Among 12 films with (001) faces that contain nickel, we seek one with a maximum atomic spin moment of 0.76 μB to within 0.09 μB, calculating the maximum atomic spin moment with PBE in SIESTA for one candidate at a time. Previously computed values of the density of states near the Fermi level are collected for all candidates in the following table.

| candidate | crystal structure | film | DOS within 0.2 eV of the Fermi level (states/eV per atom) |
|---|---|---|---|
| Fe2NiO3(001) | I4/mmm | 13.0 Å | 0.7 |
| FeNi(001) | – | 9 Å, Fe at the surface | 1.0 |
| Ni(001) | fcc | 5.3 Å | 1.7 |
| CoNi2CuIr(001) | – | 12 Å, Ir at the surface | 1.3 |
| Mn2Fe5Ni7(001) | – | 9 Å, Mn at the surface | 1.0 |
| CoNiH2(001) | – | 7 Å, Co at the surface | 0.9 |
| MnNi2Ge2(001) | Cmcm | 14.9 Å | 0.6 |
| FeCoNi(001) | P2/m | 12.3 Å | 0.8 |
| Co2Ni2Cu(001) | – | 12 Å, Co at the surface | 1.2 |
| FeNi2(001) | I4/mmm | 21.2 Å | 0.9 |
| Fe5Ni7Ru2(001) | – | 9 Å, Ru at the surface | 1.2 |
| CoNi2CuRu(001) | – | 12 Å, Ru at the surface | 1.3 |

Earlier results for films with (001) faces that contain nickel indicate that those with a higher density of states near the Fermi level mostly have a smaller maximum atomic spin moment, and this trend guides the choice of candidates.

For the first candidate, CoNi2CuRu(001), the calculated maximum atomic spin moment is 1.70 μB. With the value too high, a higher density of states near the Fermi level is sought, and Ni(001) (1.7 states/eV per atom) is selected. It returns 0.74 μB. The result agrees with 0.76 μB within the tolerance, so this crystal is the one sought.